Ti (fcc): finding the biaxial strain in the (110) plane that gives the wanted Fermi velocity

The question is at which biaxial strain in the (110) plane the Fermi velocity of Ti (fcc) reaches 3.48 ×10⁵ m/s, within 0.01 ×10⁵ m/s. I answered it with calculations using PBE in GPAW. Keep in mind that calculations could only be done for -3, -1.5, 0, +1.5 and +3 %.

Starting at 0 %, the result is 3.38 ×10⁵ m/s. The result falls short, but one point can't tell which way to move. At -3 %, the second run gives 3.47 ×10⁵ m/s. Close enough: the result is within tolerance, and two runs were needed in total.